Locating a prescribed effective electron mass within crystals that contain magnesium

Target: an effective electron mass of 0.33 mₑ, within 0.01 mₑ. Candidates: 9 crystals that contain magnesium. Method: PBEsol+D3 in SIESTA, one candidate per run. All calculations start from structures relaxed earlier with PBE.

Previous calculations provide the following minimum direct gap for the candidates.

| candidate | minimum direct gap (eV) |
|---|---|
| MgSiO3 (R32) | 5.0 |
| MgSiN2 (Pna2_1) | 4.4 |
| Mg4Zn3O7 (R3m) | 2.3 |
| Mg3CdO4 (P3m1) | 1.1 |
| Mg6SeS5 (P3m1) | 2.7 |
| MgIn4CdO8 (F-43m) | 1.3 |
| MgZnGeO4 (I2_12_12_1) | 2.4 |
| MgCd4Se5 (R3m) | 0.7 |
| Mg2ZnCdO4 (P3m1) | 0.7 |

Earlier results for crystals that contain magnesium show that those with a larger minimum direct gap mostly have a larger effective electron mass. This guides the choice of candidates.

First, MgCd4Se5 is calculated. Result: 0.08 mₑ.

Too low. A crystal with a larger minimum direct gap is chosen, MgSiO3 (5.0 eV), and gives 0.36 mₑ.

Linear estimate from the last two results: a minimum direct gap of about 4.5 eV. The closest remaining candidate is MgSiN2, at 4.4 eV. Result: 0.34 mₑ.

This crystal is the one sought, and the search stops after three runs.